At what strain along [100] under uniaxial stress does In3SbAsP (Pm) arrive at a density of 5.424 g/cm³, give or take 0.004 g/cm³? The search below answers this with r2SCAN calculations in VASP 6.6.1. Runs are available at -3.6, -2.4, -1.2 and 0 % and at no other settings.

The search begins at 0 %, where the result is 5.341 g/cm³. So far the result is too low. Physics offers a guide here: stretching a crystal usually lowers its density. Following that hint, the next run uses -2.4 % and yields 5.399 g/cm³. Fitting a straight line to the last two points puts the target near -3.4 %. At -3.6 %, the nearest setting available, the result is 5.426 g/cm³. That falls inside the tolerance, which brings the search to a close.